### Biaxial strain in the (001) plane as a means to set the minimum direct gap of HfSiO4 (I4_1/amd)

r2SCAN calculations with the unnamed plane-wave code locate the biaxial strain in the (001) plane giving HfSiO4 (I4_1/amd) a minimum direct gap of 6.57 eV (tolerance 0.03 eV). The accessible settings are restricted to -3, -1.5, 0, +1.5 and +3 %.

At -3 %, the result is 6.65 eV. The opening run at an extreme setting came out too high, which leaves settings on one side only. At 0 %, the value is 6.37 eV. The last two results, joined by a straight line, meet the target near -2.1 %. At -1.5 %, the closest available setting, the value is 6.57 eV. The result lies within tolerance, so the search stops after three runs.